This search targets a maximum zone-centre phonon frequency without LO shift of 1514.2 cm⁻¹, within 8.0 cm⁻¹, for C (P6_3/mmc). The variable is the biaxial strain in the (0001) plane, and r2SCAN+rVV10 calculations in VASP supply each value. Runs are available at 0, +1, +2 and +3 % and at no other settings.

A first run at 0 % returns 1570.3 cm⁻¹.

With the first run at the edge of the range and its value too high, every remaining candidate lies on one side. The search turns to +2 % and obtains 1458.0 cm⁻¹.

The two most recent runs define a straight line that meets the target at about +1.0 %. The run at +1 %, the nearest available setting, gives 1513.3 cm⁻¹.

This is within the tolerance of the target value, so the search ends.